### Search among crystals of space group Pmn2_1 for a crystal with a set maximum zone-centre phonon frequency without LO shift

Among 15 crystals of space group Pmn2_1, a crystal with a maximum zone-centre phonon frequency without LO shift of 207.9 cm⁻¹, within 20.0 cm⁻¹, is sought. Candidates are calculated one after the other with PET-OMAD-S in UPET. Earlier calculations provide the volume per atom of every candidate, as shown below.

| candidate | volume per atom (Å³) |
|---|---|
| NbBiTe4 | 30.262 |
| Hf2TiNbN4 | 10.642 |
| Al2PN | 14.568 |
| LiCuCl2 | 19.178 |
| ScTaB2 | 11.797 |
| Si2Ge3Sn | 23.476 |
| LiCuBr2 | 23.009 |
| Ti2AlPt2As | 15.408 |
| ScVB2 | 10.618 |
| HfNbB2 | 11.905 |
| LiCuI2 | 28.762 |
| Ga2AsP | 21.341 |
| MgCdW2O6 | 10.781 |
| GaInTeS | 25.282 |
| TaPtSi2 | 14.486 |

For crystals of space group Pmn2_1, it is known from earlier results that a larger volume per atom mostly goes with a lower maximum zone-centre phonon frequency without LO shift. Candidates are chosen with this in mind. A first calculation was made for ScTaB2, giving 686.8 cm⁻¹. That is too high, so the next candidate should have a larger volume per atom: NbBiTe4, with a volume per atom of 30.262 Å³. It gives 204.8 cm⁻¹. This crystal is therefore taken to be the one sought, and the search is concluded after two runs.